Which pressure puts the lattice parameter a of PtMo3 (Pm-3n) at 5.0157 Å, allowing 0.0060 Å either way? Runs with LAK in VASP provide the answer. The calculations could be run only at 0, 5, 10 and 20 GPa.

We start at 0 GPa. The result is 5.0480 Å.

The value stands too high at this point. Because pressure usually shortens the lattice parameters, the right move is clear. The search goes to 10 GPa. There it finds 4.9865 Å.

Following a straight line through the last two points leads to about 5.3 GPa. The nearest setting on offer is 5 GPa, and it yields 5.0161 Å.

This meets the target closely enough, and the search ends.

The table below lists every run described above, in the order in which it was made.

```
pressure (GPa)   a (Å)
0               5.0480
10              4.9865
5               5.0161
```